# Finding the strain along [001] under uniaxial stress at which B3AsO6 (C2) reaches a target density

At which strain along [001] under uniaxial stress does the density of B3AsO6 (C2) come to 3.094 g/cm³, within 0.004 g/cm³? This was determined from r2SCAN calculations in VASP. Only the settings 0, +1, +2 and +3 % are accessible in the present set of runs.

We started at 0 %, which gives 3.151 g/cm³. At this stage the result was too high. It is known that stretching a crystal usually lowers its density, so +1 % was chosen next, giving 3.122 g/cm³.

The linear estimate from the last two runs is about +2.0 %. Choosing the nearest setting, +2 %, gives 3.092 g/cm³. Since this result is within the tolerance, no further runs were needed. In total, the search took three runs.